To find the pressure at which the minimum direct gap of H4SeCN2 (P2_12_12) comes to 5.396 eV within 0.040 eV, we ran DD-r2SCANH calculations in VASP. All calculations started from structures that had been relaxed with HSE06+D3. Only the settings 0, 1, 2 and 3 GPa were available for the runs.

The first run, at 0 GPa, gave 5.816 eV. After the first run at the end of the range gave too high a value, the only settings left were on one side of it. We ran 1 GPa next. The result was 5.380 eV.

That result met the target of 5.396 eV, and no further runs were made. Interpolated between the runs, exactly 5.396 eV would be reached at about 0.96 GPa.